At which biaxial strain in the (0001) plane does NbW3Se6S2 (P3m1) reach a density of 7.825 g/cm³, within 0.020 g/cm³? We answer that by running rev-vdW-DF2 calculations in VASP. The runs are limited to 0, +1.2, +2.4 and +3.6 %, with nothing in between.

At 0 %, the result is 8.114 g/cm³. We know that stretching a crystal usually lowers its density. With the current value too high, the sensible next step is +2.4 %, and that gives 7.815 g/cm³. +2.4 % works, giving 7.815 g/cm³. We needed two runs to get there.